**Crystals of space group R-3m that contain tungsten screened by shear modulus**

Task: among 11 crystals of space group R-3m that contain tungsten, find one with a shear modulus of 36.34 GPa, within 5.00 GPa. The shear modulus is calculated one candidate at a time with PET-OMAD-S in UPET 0.3.1.

Known from earlier calculations, the formation energy values of the candidates are as follows.

| candidate | formation energy (eV/atom) |
|---|---|
| TaW6Mo | -0.05 |
| NbW4 | -0.03 |
| Nb3W | -0.01 |
| WMoB4 | -0.43 |
| Nb2WMo2 | -0.07 |
| Rh2W2C | -0.09 |
| TaWGe2 | 0.42 |
| TaWB2 | -0.43 |
| TiW4 | -0.09 |
| RuWN2 | 0.27 |
| Nb2V2WC5 | -0.40 |

The choice rests on earlier results for crystals of space group R-3m that contain tungsten. There, the shear modulus is mostly lower where the formation energy is higher.

1. First up: WMoB4. Result: 210.14 GPa.
2. To bring the value down, the next candidate has a higher formation energy: TaWGe2 (0.42 eV/atom). It returns 33.61 GPa.

Done in two runs: this crystal is the one that was looked for.